Search among 16 crystals that contain vanadium for a maximum zone-centre phonon frequency without LO shift of 433 cm⁻¹ within 20 cm⁻¹, calculating one candidate at a time with PET-OMAD-S in UPET. From earlier calculations, the candidates have the following mean nearest-neighbour distances.

\begin{tabular}{lr}
\hline
candidate & mean nearest-neighbour distance (Å) \\
\hline
Hf3VAlSi3 (Pm) & 2.538 \\
Hf2TaVSi4 (Pmmm) & 2.567 \\
HfVWC3 (P3m1) & 2.150 \\
V2SiC (R-3m) & 2.152 \\
ScVNO (R3m) & 2.088 \\
VWSi3Ge (Amm2) & 2.569 \\
VWC2 (P-6m2) & 2.037 \\
VMoC2 (P-3m1) & 2.118 \\
V2RuW (Heusler) & 2.606 \\
V2AgBiO7 (C2) & 1.807 \\
VWSi2C4 (P3m1) & 1.909 \\
VGaO4 (I-4m2) & 1.874 \\
Mg3VN3 (Cmcm) & 1.951 \\
HfVWC2 (R3m) & 2.124 \\
Ti2VMoN2 (Imm2) & 1.984 \\
TaV2WCN3 (P3m1) & 2.103 \\
\hline
\end{tabular}

For crystals that contain vanadium, earlier results link a larger mean nearest-neighbour distance mostly to a lower maximum zone-centre phonon frequency without LO shift, which guides the next choice.

1. V2AgBiO7 first: 880 cm⁻¹.
2. This is too high, so a crystal with a larger mean nearest-neighbour distance is taken next: Hf3VAlSi3, whose mean nearest-neighbour distance is 2.538 Å. It gives 441 cm⁻¹.

That meets the target. The search ends with this crystal after two runs.